Among 15 crystals of space group P4mm, one with a density of 8.7 g/cm³ within 0.3 g/cm³ is sought. Each candidate is calculated separately using r2SCAN in VASP 6.6.1.

The table lists the mean atomic mass of the candidates, which is already available.

```
candidate   mean atomic mass (u)
MnCr3AlGa                  51.27
PbZrO3                     69.28
FeNi4Pd2Pt                 87.32
Ru4BiP                    107.37
AgNbO3                     49.75
BaTiO3                     46.64
Na2Mg2SbP                  41.22
Y2ScGaN4                   43.56
TiTaNb2Cu4                 83.60
VWSi2Ge2                   72.70
Al2NiCuRu2                 63.06
TaAlCoIr                  114.77
Hf3TiCN3                   79.67
Sc2GaInN4                  41.31
Re3Pb                     191.46
```

Among crystals of space group P4mm, a higher mean atomic mass has mostly gone together with a higher density in earlier results, and the choice was made accordingly.

The search begins with Y2ScGaN4, which gives 5.6 g/cm³.

The value is below the target, and VWSi2Ge2, with a higher mean atomic mass of 72.70 u, is tried next. It gives 8.7 g/cm³.

The result matches the target of 8.7 g/cm³, so this is the crystal sought. The search took two runs.